Among 12 crystals that contain indium, a crystal with a Debye temperature of 194.2 K (tolerance 10.0 K) is sought. Each candidate is calculated separately with PET-OMAD-S in UPET. For each candidate, the volume per atom from earlier calculations is as follows.

```
candidate    structure  volume per atom (Å³)
AlGa3In8P12         P1                 23.57
InAsO4          I4_1/a                 11.04
AlIn2As3          Imm2                 26.30
Al2In2Sb3As         Pm                 29.99
InTlTeS4           I-4                 26.02
AgInTe2          I-42d                 33.16
In3SbP2          I-4m2                 28.22
Sc3Al2InN6         P-1                 10.50
AlInBi2           R-3m                 27.66
AlGaIn4P6         P3m1                 23.67
In4SbN3          P-43m                 19.44
InBAsP            Pmm2                 18.62
```

Among crystals that contain indium, a larger volume per atom has mostly gone with a lower Debye temperature in earlier results. The next candidate is chosen on this basis.

Candidate 1: AlGa3In8P12. Calculated Debye temperature: 315.5 K. The value is too high. AlInBi2, with its larger volume per atom of 27.66 Å³, is calculated next and yields 152.6 K. Linear estimate: target at volume per atom ≈ 26.62 Å³. Nearest remaining candidate: AlIn2As3, volume per atom 26.30 Å³. Result: 258.4 K. Search terminated without result. From the results so far and the search rule, the sought crystal should have a volume per atom between 26.30 Å³ and 27.66 Å³. None of the untried candidates falls in this interval. Closest value obtained: 152.6 K, for AlInBi2.